Among 10 films that contain indium, we looked for one with a band gap of 1.78 eV, allowing 0.04 eV, and evaluated the candidates one by one with LDA in SIESTA. Earlier calculations give the mean nearest-neighbour distance of each candidate, listed below.

```
candidate,crystal structure,film,mean nearest-neighbour distance (Å)
InAs(110),zinc blende,10.9 Å,2.6159
In2O3(0001),R-3c,7.3 Å,2.0625
InSb(110),zinc blende,9.1 Å,2.7997
InAg(11-20),WC type,4.8 Å,2.7773
InCuTe2(110),I-42d,8.7 Å,2.5777
GaInTe5(100),I-4,7.9 Å,2.6727
InAgAu(11-20),R3m,6.2 Å,2.7586
GaInSb2(11-20),P3m1,8.9 Å,2.6703
Li2InPd(110),F-43m,4.5 Å,2.6194
Li5In4(0001),P-3m1,8.8 Å,2.8221
```

For films that contain indium, earlier results show a smaller band gap mostly where the mean nearest-neighbour distance is larger, so this trend guides the search. We started with Li5In4(0001), which gives 0.00 eV. Too low, so a smaller mean nearest-neighbour distance was needed next. In2O3(0001), with a mean nearest-neighbour distance of 2.0625 Å, yields 1.75 eV. This is within the tolerance, so the crystal sought has been found after two runs.